The target is a density of 7.652 g/cm³ for In2CO (R-3m), within 0.007 g/cm³, and the setting to find is the strain along [0001] under uniaxial stress. The runs used PBE in VASP 6.6.1. The setup allows runs at -2.4, -1.6, -0.8 and 0 % and at no other settings.

Starting at -0.8 % gives 7.666 g/cm³.

The value so far is too high. Since stretching a crystal usually lowers its density, the next run was 0 %, which gave 7.631 g/cm³.

No setting reaches the target of 7.652 g/cm³ within the tolerance. The target lies between the results for -0.8 % and 0 %, which are neighbouring settings, but neither result is close enough. The closest is -0.8 %, at 7.666 g/cm³. A straight line between the two results reaches 7.652 g/cm³ at about -0.48 %.